**Screening films that contain gallium for a given surface energy**

The aim is to find, among 11 films that contain gallium, a crystal with a surface energy of 0.87 J/m², to within 0.02 J/m². Each candidate is calculated in turn with PET-MAD-S 1.6+D3(BJ) in UPET. For each candidate, the mean nearest-neighbour distance is already known from earlier calculations:

<table>
<tr><th>candidate</th><th>crystal structure</th><th>film</th><th>mean nearest-neighbour distance (Å)</th></tr>
<tr><td>GaP(10-10)</td><td>wurtzite</td><td>10.0 Å</td><td>2.3052</td></tr>
<tr><td>Al4GaSb5(11-20)</td><td>R3m</td><td>4.4 Å</td><td>2.6133</td></tr>
<tr><td>Ga2BiSb(110)</td><td>I-42d</td><td>4.5 Å</td><td>2.6499</td></tr>
<tr><td>Al3GaAsP3(11-20)</td><td>R3m</td><td>5.8 Å</td><td>2.3398</td></tr>
<tr><td>GaCuS2(110)</td><td>I-42d</td><td>7.6 Å</td><td>2.2271</td></tr>
<tr><td>GaN(10-10)</td><td>wurtzite</td><td>11.2 Å</td><td>1.8877</td></tr>
<tr><td>GaIn4As5(010)</td><td>Imm2</td><td>10.8 Å</td><td>2.5586</td></tr>
<tr><td>AlGa3As3P(11-20)</td><td>R3m</td><td>6.0 Å</td><td>2.3933</td></tr>
<tr><td>Al3GaSb4(11-20)</td><td>R3m</td><td>6.6 Å</td><td>2.6395</td></tr>
<tr><td>GaAlAs2(010)</td><td>Cm</td><td>6.0 Å</td><td>2.4233</td></tr>
<tr><td>GaSb(110)</td><td>zinc blende</td><td>17.6 Å</td><td>2.6349</td></tr>
</table>

Earlier results for films that contain gallium show that those with a larger mean nearest-neighbour distance mostly have a lower surface energy. I use this to guide the choice.

1. First, Al3GaAsP3(11-20): 1.12 J/m².
2. The result is above the target. Next is GaAlAs2(010), whose mean nearest-neighbour distance is larger at 2.4233 Å. It gives 0.87 J/m².

This is the crystal I was looking for, so the search ends here.